Using r2SCAN+D4 in VASP, we look through 12 crystals of four elements one by one for a minimum direct gap of 2.14 eV, within 0.10 eV. Structures were not relaxed in these runs but taken from a prior relaxation with PBE+D3(BJ). The table below gives the mean atomic mass of each candidate, which is already known.

| candidate | mean atomic mass (u) |
|---|---|
| Cs2Na2Br2O (I4/mmm) | 69.7 |
| GaIn3Te2Se2 (P3m1) | 103.4 |
| Bi2Sb2Te3Se3 (Cm) | 128.1 |
| Al2GaBN4 (P-6m2) | 23.8 |
| Bi2Sb4Te3Se6 (C2/m) | 117.4 |
| AsPN2Cl4 (Cm) | 34.5 |
| Na2Tl2Br2O (I4/mmm) | 90.1 |
| InSb3Te3Se3 (Cm) | 110.0 |
| Ga2In4Se5S (Cm) | 85.5 |
| LiSbBr2F2 (Pmn2_1) | 54.4 |
| Sb4Te4SeS (Pm) | 110.8 |
| Bi3SbTe5Se (Pm) | 146.6 |

For crystals of four elements, previous results suggest that the minimum direct gap is usually smaller when the mean atomic mass is higher. This steers the search.

For GaIn3Te2Se2, the first candidate, the calculated minimum direct gap is 0.19 eV.

Too low, then, so we look for a lower mean atomic mass and pick Al2GaBN4 (23.8 u). The result is 2.08 eV.

That makes this the crystal we were after, and the search is complete.